Target: a minimum direct gap of 3.71 eV, within 0.20 eV. Candidates: 16 crystals that contain oxygen. Method: revPBE in GPAW 26.7.0, one candidate per run.

Values of formation energy for each candidate, from earlier calculations, are listed below.

| candidate | structure | formation energy (eV/atom) |
|---|---|---|
| Li2TaPO6 | R3 | -2.09 |
| HfSiO4 | Cmmm | -2.64 |
| YAlO3 | R-3c | -3.08 |
| AlInO3 | R-3c | -1.99 |
| ZrSiO4 | Cmmm | -2.61 |
| AlInCu2O4 | P-3m1 | -1.35 |
| HfGeO4 | P-4m2 | -2.10 |
| BaHfAl2O6 | P4/mmm | -2.59 |
| LuAlGa2O6 | R3 | -2.30 |
| SiO2 | rutile | -2.32 |
| MgZnO2 | P3m1 | -1.90 |
| LiTaO3 | R-3 | -2.52 |
| ZrO2 | fluorite | -3.20 |
| SnO2 | rutile | -1.48 |
| AlGa2InO6 | R3 | -1.84 |
| PbTiO3 | P4mm | -2.16 |

Earlier results for crystals that contain oxygen show that those with a higher formation energy mostly have a smaller minimum direct gap. This guides the choice of candidates.

1. HfSiO4 is calculated first and gives 1.81 eV.
2. Too low. Moving to a lower formation energy, the next run is ZrO2 (formation energy -3.20 eV/atom), with a result of 3.79 eV.

The result matches the target, which identifies this crystal as the one sought and ends the search.